Effective hole mass across crystals that contain indium: finding a crystal with a set value

Using FLEUR MaX-R8.1 and PBE, the effective hole mass of 9 crystals that contain indium is calculated candidate by candidate until one reaches 0.20 mₑ within 0.01 mₑ. Before these calculations, all structures were relaxed with a different method, PBEsol.

Here are the candidates together with their minimum direct gap, taken from earlier calculations.

| candidate | minimum direct gap (eV) |
|---|---|
| Lu3InN4 (I4/mmm) | 0.68 |
| In3Br2Cl (P-6m2) | 0.98 |
| ScGaInN3 (P3m1) | 1.80 |
| AlIn2N3 (I-4m2) | 0.55 |
| Y5InN6 (C2/m) | 1.13 |
| Lu3InN4 (C2/m) | 1.39 |
| InBN2 (P-4m2) | 0.82 |
| YAl2InN4 (Pmm2) | 1.30 |
| BaInAs (P3m1) | 0.79 |

To guide the choice, we use a trend from earlier results for crystals that contain indium: those with a larger minimum direct gap mostly have a larger effective hole mass.

Starting with Y5InN6, the calculation gives an effective hole mass of 0.51 mₑ.

To bring the value down, Lu3InN4 (I4/mmm) is calculated (minimum direct gap 0.68 eV, smaller): 0.30 mₑ.

To bring the result down, the search picks a crystal with a smaller minimum direct gap: AlIn2N3 (0.55 eV). It gives 0.20 mₑ.

That result matches the target of 0.20 mₑ, and the search stops after three runs.